# Selecting from crystals that contain tantalum by density of states near the Fermi level

Exercise: which of 12 crystals that contain tantalum has a density of states near the Fermi level of 0.67 states/eV per atom, within 0.03 states/eV per atom? The density of states near the Fermi level is calculated one candidate at a time with PBE in Quantum ESPRESSO 7.5. The mean nearest-neighbour distance of each candidate is known from earlier calculations and is listed below.

| candidate | mean nearest-neighbour distance (Å) |
|---|---|
| TaMoCN (Pmm2) | 2.2003 |
| TaC (rock salt) | 2.2379 |
| Ta4CBr (P4mm) | 2.5112 |
| Ti2Ta2CN (Pm) | 2.1204 |
| TaNi2Si (P4mm) | 2.4624 |
| TaAl2Ni (I4/mmm) | 2.7462 |
| TaGe (zinc blende) | 2.5338 |
| Ca2TaBiO6 (P4/mmm) | 2.2268 |
| ZrHfTaO6 (P3m1) | 2.1765 |
| Ti2TaRu3Ge3 (Amm2) | 2.5491 |
| TaAl2 (P6/mmm) | 2.6629 |
| TaCoRuMo (Pmmm) | 2.6930 |

For crystals that contain tantalum, earlier results indicate that the density of states near the Fermi level is mostly higher where the mean nearest-neighbour distance is larger. The choice of candidates follows this trend.

Start with TaMoCN. The result is 0.12 states/eV per atom.

This is too low, so a crystal with a larger mean nearest-neighbour distance is tried next: Ti2TaRu3Ge3, whose mean nearest-neighbour distance is 2.5491 Å. It gives 0.61 states/eV per atom.

The result is below target, so a larger mean nearest-neighbour distance is called for. TaAl2 has 2.6629 Å and comes out at 0.66 states/eV per atom.

The search therefore ends with this crystal.